**Biaxial strain in the (0001) plane as a handle on the density of Ti8C5 (R-3m)**

The goal is to find the biaxial strain in the (0001) plane at which the density for Ti8C5 (R-3m) comes to 4.60 g/cm³, within 0.02 g/cm³. I ran PBEsol calculations in SIESTA 5.4.2 at several settings. The calculations can only be done at -1.5, 0, +1.5 and +3 %. Any answer has to come from that set.

At +1.5 %, the first calculation comes out at 4.56 g/cm³. The current value is too low, and stretching a crystal usually lowers its density. That makes -1.5 % the sensible next step. It gave 4.77 g/cm³.

The target lies between the results at -1.5 % and +1.5 %, so the next run is at 0 %, in between. It gives 4.66 g/cm³. That's where the search stops, with no setting inside the tolerance. The target, 4.60 g/cm³, lies between what 0 % and +1.5 % give, and those two are neighbours. +1.5 % is the closer of the pair at 4.56 g/cm³, and linear interpolation puts the crossing near +0.9 %.